The question is which shear strain between [001] and [110] gives MgTe (zinc blende) a mean nearest-neighbour distance of 2.7863 Å, within 0.0010 Å. It was answered by calculations with r2SCAN in the unnamed code. Calculations are available only at the following settings: 0, +2.25, +4.5 and +6.75 %.

The first run, at 0 %, gives 2.7996 Å. The first run sat at one end of the available settings and its value came out too high. That leaves only the settings on one side, so the next run uses +2.25 %, which gives 2.7924 Å. A straight line through the last two runs reaches the target at about +4.2 %. The nearest available setting is +4.5 %, which gives 2.7858 Å. The search is finished: the result lies within the tolerance, reached in three runs.